## The band gap of WSe2 (P6_3/mmc) as a function of biaxial strain in the (0001) plane

For WSe2 (P6_3/mmc), we need the biaxial strain in the (0001) plane at which its band gap comes to 1.050 eV within 0.010 eV. We find it with GFN1-xTB runs in tblite. Any run has to use one of -3.6, -2.4, -1.2 and 0 %.

Starting at 0 %, the calculation yields 1.351 eV. Since the opening run used a limiting setting and its value was too high, only one side is left to try. Running -1.2 % next gives 1.342 eV. The step went the right way but not far enough, so we go on to -3.6 %. It gives 1.052 eV. That is close enough to the target of 1.050 eV, and the search stops here.